Determination of the strain along [0001] under uniaxial stress at which Ga3InO6 (R3) reaches a specified volume per atom

The following runs, performed with PBE in the unnamed plane-wave code, seek the strain along [0001] under uniaxial stress that brings the volume per atom of Ga3InO6 (R3) to 10.87 Å³, with a tolerance of 0.01 Å³. Calculations are available only at the following settings: -1.2, 0, +1.2 and +2.4 %.

The first run, at 0 %, gives 10.79 Å³. So far the result is too low. It is known that stretching a crystal usually gives it more volume. The search therefore moves to +2.4 %, which yields 10.94 Å³. From the last two runs, a linear estimate puts the target at about +1.3 %. Of the settings available, +1.2 % lies closest, and there the result is 10.87 Å³. With this result inside the tolerance, the search is complete after three runs.

The runs described above are listed below in the order in which they were carried out.

| strain (%) | volume per atom (Å³) |
|---|---|
| 0 | 10.79 |
| 2.4 | 10.94 |
| 1.2 | 10.87 |